Which biaxial strain in the (010) plane gives CoPt3Si3Ge (Pm) a strain normal to the plane of 1.7 %, within 0.4 %? Each run is a SevenNet-0 calculation in SevenNet 0.13.0. The available settings are -2, -1, +1 and +2 %, and no runs can be made at other values.

At -2 % the calculation gives 3.4 %.

Current value: too high. It is known that a crystal that is stretched in a plane usually gets thinner across it. This points to +1 % as the next setting, and it gives -1.9 %.

A straight line through the last two runs reaches the target at about -1.0 %. Nearest available setting: -1 %, giving 1.7 %.

That is near enough to 1.7 %, so the search ends after three runs.

The runs described so far, in the order they were made:

| strain (%) | normal strain (%) |
|---|---|
| -2 | 3.4 |
| 1 | -1.9 |
| -1 | 1.7 |